# Strain along [0001] under uniaxial stress required for a given density of TiSiC2 (P6_3mc)

This section determines, by LAK calculations in VASP 6.6.1, the strain along [0001] under uniaxial stress that brings the density of TiSiC2 (P6_3mc) to 3.505 g/cm³ within 0.006 g/cm³. Only the settings -3, -1.5, 0, +1.5 and +3 % can be computed.

Starting at 0 %, the result is 3.471 g/cm³. The setting -3 % is chosen next, since the value so far is too low and stretching a crystal usually lowers its density. The calculation at -3 % gives 3.533 g/cm³. A straight line through the last two runs reaches the target at about -1.6 %. The nearest available setting is -1.5 %, which gives 3.502 g/cm³. The result lies within the tolerance, so the search ends here.